Finding the biaxial strain in the (100) plane that gives ZrHfN2 (P4/mmm) a wanted mean nearest-neighbour distance

At which biaxial strain in the (100) plane does the mean nearest-neighbour distance of ZrHfN2 (P4/mmm) reach 2.273 Å, within 0.001 Å? We answer this with PET-OMAD-S calculations in UPET. Keep in mind that runs can be done at 0, +1, +2 and +3 % and nowhere in between.

The first run, at +2 %, gives 2.268 Å.

So far the result is too low. We know that stretching a crystal usually moves its atoms apart, so we move to +3 % and get 2.273 Å.

This meets the target within the tolerance, and the search ends.